## Finding the strain along [001] under uniaxial stress at which AlGa3P4 (Pmm2) reaches the wanted volume per atom

This report tracks a search for the strain along [001] under uniaxial stress that brings the volume per atom of AlGa3P4 (Pmm2) to 20.36 Å³ within 0.01 Å³, using PBE+D3(BJ) in GPAW. Calculations can be run at -3, -2, -1 and 0 % and at no other settings.

Run 1 at 0 % gives 20.56 Å³. The value so far is too high. Since stretching a crystal usually gives it more volume, the next run used −1 %, which gave 20.49 Å³. A straight line through the last two results meets the target at about −2.9 %, so we run at the nearest available setting, −3 %, and get 20.36 Å³. That lies within tolerance of the target of 20.36 Å³. The search ends after three runs.